A target formation energy among crystals that contain aluminium

This record follows a search through 13 crystals that contain aluminium for a formation energy of -0.40 eV/atom, within 0.07 eV/atom. Each candidate is calculated in turn with PBEsol, using VASP.

The following table lists the known mean atomic mass of each candidate.

| candidate | structure | mean atomic mass (u) |
|---|---|---|
| AlWCO | P3m1 | 59.7 |
| Al3InAs3P | Pm | 56.4 |
| Al2AsP | F-43m | 40.0 |
| Al2Ga4SbAs5 | P3m1 | 69.1 |
| AlFeO3 | R3c | 26.2 |
| K2NaAlH6 | Fm-3m | 13.4 |
| Sc4AlN5 | I4/m | 27.7 |
| Al6GaP7 | R3m | 32.0 |
| Al3Tl3Sb2AsP3 | P31m | 92.1 |
| Y2AlGaCo8 | Cmmm | 62.2 |
| Al8Sb4As3P | I-4m2 | 59.9 |
| Al3Ag | P-6m2 | 47.2 |
| AlIn3As4 | Cm | 83.9 |

Among crystals that contain aluminium, a higher mean atomic mass has mostly gone with a higher formation energy in earlier results. We use this to pick the next candidate.

First we calculate Al3Tl3Sb2AsP3, which gives -0.04 eV/atom. The value is too high, which points to a lower mean atomic mass. The next choice, AlIn3As4 at 83.9 u, yields -0.24 eV/atom. Drawing a straight line through the last two results, we expect the target near a mean atomic mass of 77.3 u. Al2Ga4SbAs5, with 69.1 u, is the nearest remaining candidate and gives -0.29 eV/atom. A straight line through the two latest results meets the target at a mean atomic mass of about 36.5 u, so the next candidate is Al2AsP, at 40.0 u. It yields -0.50 eV/atom. A straight line through the last two results puts the target at a mean atomic mass of about 53.9 u. Of the remaining candidates, Al3InAs3P comes nearest (56.4 u), and it gives -0.38 eV/atom. The search therefore ends with this crystal.